Adjustment of the thickness of a film with (110) faces for a chosen electron affinity of ZnSe (zinc blende)

I searched for the thickness of a film with (110) faces at which the calculated electron affinity of ZnSe (zinc blende) equals 3.750 eV within 0.010 eV. All runs used PBEsol in GPAW. Only a fixed set of settings could be run, namely 6, 8, 10 and 11.9 Å.

The first run, at 11.9 Å, gave 3.964 eV.
At the extreme setting used first, the result came out too high. This left settings on one side only, and the following run, at 8 Å, gave 3.801 eV.
Since the value moved toward the target but fell short, I went further, to 6 Å, and obtained 3.744 eV.
With this value inside the tolerance, I ended the search, having made three runs.